Here the biaxial strain in the (0001) plane is varied until the calculated mean nearest-neighbour distance of Pb2TeSe (R-3m) lies within 0.001 Å of 3.112 Å. All runs use PBEsol in VASP. No runs can be made between the listed settings, which are -1, 0, +1 and +2 %.

The first run, at 0 %, gives 3.102 Å.

The value obtained so far is too low. Because stretching a crystal usually moves its atoms apart, the search moves to +1 %, which gives 3.112 Å.

The value is close enough to the target, and the workflow ends the search at this point.